For Rb2SnO2 (P2_12_12_1), the biaxial strain in the (001) plane is sought at which the volume per atom equals 25.236 Å³, within 0.030 Å³. Calculations with PBE, carried out in VASP, provide the answer. It should be understood that results can be obtained solely at -1.5, -1, -0.5 and 0 %.

The initial run is made at 0 %. It gives 25.875 Å³. The value obtained so far is too high. Since stretching a crystal usually gives it more volume, the next run is made at -0.5 %, which gives 25.651 Å³.

On a linear estimate from the preceding two runs, the target should be met near -1.43 %. The next run is at -1.5 %, the nearest setting available, and gives 25.220 Å³. It agrees with the target of 25.236 Å³ within the tolerance, which concludes the search.